Which of 11 crystals of space group Ama2 has a formation energy of -2.9426 eV/atom, to within 0.0400 eV/atom? We calculate the formation energy with r2SCAN in GPAW 26.7.0, one candidate at a time. Earlier calculations give the following values of mean nearest-neighbour distance for the candidates.

\begin{tabular}{lr}
\hline
candidate & mean nearest-neighbour distance (Å) \\
\hline
Cu2ZnSnS4 & 2.306 \\
TaW2Mo & 2.626 \\
CdCu2SiTe4 & 2.594 \\
WMo & 2.594 \\
CdCu2SnTe4 & 2.644 \\
CdCu2SnTeSe3 & 2.496 \\
W3Mo & 2.598 \\
SiO2 & 1.621 \\
SiGe & 2.383 \\
In2CdS4 & 2.465 \\
TaW & 2.654 \\
\hline
\end{tabular}

In earlier results for crystals of space group Ama2, candidates with a larger mean nearest-neighbour distance have mostly had a higher formation energy, which points the search in a useful direction.

1. Our first choice is CdCu2SnTeSe3. Its formation energy is -0.3935 eV/atom.
2. The result lies above the target. We therefore move to Cu2ZnSnS4, with a smaller mean nearest-neighbour distance of 2.306 Å, and obtain -0.5040 eV/atom.
3. The value exceeds the target, so we turn to a crystal with a smaller mean nearest-neighbour distance. For SiO2, at 1.621 Å, the result is -2.9268 eV/atom.

Since the result lies within the tolerance, this is the crystal sought and no further candidates need checking.